Target: lattice parameter c of NbMoSeS3 (P3m1) equal to 24.1568 Å, within 0.0700 Å. The pressure needed is found from optB88-vdW calculations in CP2K 2026.2. No settings other than 0, 1.5, 3 and 6 GPa can be run.

At 6 GPa, 23.6177 Å is obtained. Because pressure usually shortens the lattice parameters, and the value obtained so far is too low, the search was moved to 1.5 GPa. This run gave 24.4529 Å. The linear estimate is about 3.1 GPa. Nearest setting: 3 GPa. Result: 24.1104 Å. This is within the tolerance, and the search ends.